# Finding the biaxial strain in the (0001) plane that gives Cu3TeS3Cl (R3m) a chosen volume per atom

In this part I wanted to find out at which biaxial strain in the (0001) plane the volume per atom of Cu3TeS3Cl (R3m) reaches 19.868 Å³, within 0.040 Å³. To answer this I ran calculations with PBEsol in VASP 6.6.1. The settings available to me were 0, +1, +2 and +3 %, and no others.

I started at 0 % and got 19.375 Å³. Because stretching a crystal usually gives it more volume, and my value was too low, I tried +2 % next and obtained 19.875 Å³. That is close enough to the target of 19.868 Å³, and the search ended after two runs. From an interpolation between the runs, 19.868 Å³ itself would be reached at about +1.97 %.